At which pressure does the density of NbSiC2 (P6_3mc) reach 5.03 g/cm³, within 0.02 g/cm³? I answered this with PBE calculations in Quantum ESPRESSO. I have 0, 4, 8, 12 and 16 GPa to choose from when setting up runs, and nothing in between.

First run: 0 GPa, result 4.84 g/cm³.

The result so far is too low. Since pressure raises the density, I moved to 4 GPa, which gives 4.94 g/cm³.

From a linear estimate over the last two runs, the target should be near 7.6 GPa. The nearest setting I can use is 8 GPa: 5.04 g/cm³.

That is close enough to 5.03 g/cm³, so I ended the search here.